I looked for the biaxial strain in the (0001) plane at which RbPb2PBr2 (P-6m2) has an in-plane stress of -0.997 GPa, allowing 0.100 GPa either way, using PBE in Quantum ESPRESSO. Please keep in mind that the runs are restricted to -2, -1, +1 and +2 %.

A first run at -1 % gave a value of -0.492 GPa. It is known that more stretching needs more tensile stress. As the value was too high, the next run used -2 %, and the result was -1.013 GPa. As this is within the tolerance, no further runs were needed. The search took two runs in total. If one interpolates between the runs, a value of exactly -0.997 GPa corresponds to about -1.97 %.